Finding the thickness of a film with (110) faces that gives AlN (zinc blende) a chosen minimum direct gap

Here we search for the thickness of a film with (110) faces that brings the minimum direct gap of AlN (zinc blende) to 2.130 eV, to within 0.030 eV. Each trial is a calculation with WC in GPAW. Only 4.7, 7.8, 10.9 and 14 Å are available as settings for the runs, and any answer must be chosen from among them.

Our first calculation, at 10.9 Å, yields 2.693 eV. The value is above the target. Since one run does not show the direction, we try 14 Å next and get 2.734 eV.

The last step went the wrong way, so the next run is at 4.7 Å, on the other side. It gives 2.110 eV. This is close enough to 2.130 eV to count as a match, so no further runs are needed. In total we made three runs.